For Mn (Fmmm), the question is which pressure yields a lattice parameter c of 3.9213 Å, within 0.0060 Å. The answer is sought through PET-OMat-S calculations performed with UPET 0.3.1. The runs were restricted to 0, 5, 10, 15 and 20 GPa, and no other settings can be evaluated.

At 0 GPa, the initial calculation yields 4.0172 Å. At this stage the result is too high. It is known that pressure usually shortens the lattice parameters. The search therefore moves to 10 GPa, where the value is 3.9339 Å. The change was in the right direction but insufficient. Continuing to 15 GPa yields 3.9200 Å. The search is complete after three runs: 15 GPa gives 3.9200 Å, meeting the target. By interpolation, a value of precisely 3.9213 Å corresponds to roughly 14.53 GPa.